The question here is at which biaxial strain in the (0001) plane the maximum zone-centre phonon frequency without LO shift of Ge7Sn (P3m1) reaches 225.6 cm⁻¹, within 0.7 cm⁻¹. We answer it with SevenNet-l3i5 calculations in SevenNet 0.13.0. Calculations are possible at -3, -1.5, 0, +1.5 and +3 %, and at no other settings.

At +1.5 %, the first calculation comes out at 222.1 cm⁻¹.

That is too low, and one run does not tell us which way to go, so we try 0 % next. It gives 225.6 cm⁻¹. This meets the target within the tolerance. The search took two runs in total.